My goal was an electronic permittivity of 6.121 for GaN (zinc blende), within 0.009, by adjusting the pressure. I did the calculations in Quantum ESPRESSO 7.5 at the PBE level. I can't choose the setting freely. The runs can be done at 0, 1.5, 3 and 4.5 GPa and at no other values.

The first calculation was at 0 GPa. It came out at 6.189.

The value from my first run was too high, and that run had used the last setting available in that direction. That left one side only, so I tried 1.5 GPa and got 6.125. That falls within the tolerance, so I did not need further runs. It took two runs in all.